Which biaxial strain in the (001) plane gives TiSiN (I4_1md) a mean nearest-neighbour distance of 1.947 Å, within 0.001 Å? To find out, we ran PBE calculations in VASP 6.6.1 at several settings. Only the settings -0.8, 0, +0.8 and +1.6 % were available for the runs.

At 0 %, the starting point, the result is 1.954 Å. The value is above the target. Since one run alone does not indicate the direction, we try +1.6 %, which gives 1.940 Å. From a straight line through the latest two values, the target falls at roughly +0.80 %. Running the nearest setting, +0.8 %, gives 1.947 Å. This is within the tolerance, and the search ends with three runs in total.